# Finding the shear strain between [001] and [010] that gives Ti5CN4 (C2/m) a wanted mean nearest-neighbour distance

The question here concerns Ti5CN4 (C2/m): what shear strain between [001] and [010] brings its mean nearest-neighbour distance to 2.0932 Å, give or take 0.0005 Å? Calculations with PBEsol, carried out in VASP, provide the answer. For this question we are restricted to runs at 0, +0.75, +1.5 and +2.25 %.

The first run, at +1.5 %, gives 2.0920 Å.

This is too low, and a single run does not tell us which way to move, so a second run is made at 0 %. It gives 2.0969 Å.

The results at 0 % and +1.5 % fall on either side of the target. A run at +0.75 %, in between, yields 2.0947 Å.

Between the neighbouring settings +0.75 % and +1.5 % the result passes the target of 2.0932 Å, but neither of them lands within the tolerance. The search therefore stops here, with +1.5 % as the closest setting at 2.0920 Å. Drawing a straight line between the two results, one would expect to hit the target at about +1.17 %.